### Locating a target value of refractive index among crystals that contain cadmium

We sought, among 9 crystals that contain cadmium, a crystal with a refractive index of 2.08, within 0.02. The refractive index was calculated for one candidate at a time with PBE in VASP 6.6.1. Each candidate's band gap is already known from earlier calculations, and the values are tabulated as follows.

```
candidate  structure  band gap (eV)
CdHSCl        P6_3mc            2.5
Mg2ZnCdO4       P4mm            0.4
CdSiO3          R-3c            2.4
CaZn6CdS8      P-42m            1.9
Ca3CdF8        Pm-3m            4.9
K2CdSe2O6       R-3m            3.5
CaCdSn2O6         R3            1.8
ZrCdO3           R32            2.4
ZnBeCdS3        P3m1            1.8
```

Earlier results for crystals that contain cadmium show that those with a larger band gap mostly have a lower refractive index, and this trend was used to guide the choice of candidates.

The calculation for Mg2ZnCdO4, the first candidate, gives 2.16.

Since the result is too high, a candidate with a larger band gap was selected, namely CaCdSn2O6 (1.8 eV), which gives 2.10.

This crystal meets the requirement, and no further candidates were examined.